Among 9 crystals with the zinc-blende structure, we look for a band gap of 0.338 eV, within 0.050 eV. Calculations with LDA in FLEUR MaX-R8.1 test the candidates one after another. The structures were relaxed beforehand with PBEsol, a different method. For every candidate, the mean atomic mass is known in advance:

\begin{tabular}{lr}
\hline
candidate & mean atomic mass (u) \\
\hline
SnS & 75.4 \\
ZnO & 40.7 \\
TiGe & 60.2 \\
AlAs & 51.0 \\
MnTe & 91.3 \\
InAs & 94.9 \\
ScN & 29.5 \\
InSb & 118.3 \\
CdO & 64.2 \\
\hline
\end{tabular}

For crystals with the zinc-blende structure, earlier results help. When the mean atomic mass is higher, the band gap is mostly smaller. The choice follows this trend. The first candidate is SnS. Its band gap comes out at 0.000 eV. That is too low. So a crystal with a lower mean atomic mass comes next: AlAs, whose mean atomic mass is 51.0 u. It gives 1.364 eV. By a straight line through the last two points, the target needs a mean atomic mass near 69.4 u. CdO is closest, at 64.2 u, and gives 0.000 eV. Next comes a linear estimate: a mean atomic mass of about 60.9 u. That points to TiGe, whose mean atomic mass is 60.2 u. It gives 0.148 eV. Summary of the search: four runs in total, and no crystal found. Judging by the results and the guiding rule, the wanted mean atomic mass lies between 51.0 u and 60.2 u. No untried candidate has a value in this interval. Nearest was TiGe, with 0.148 eV.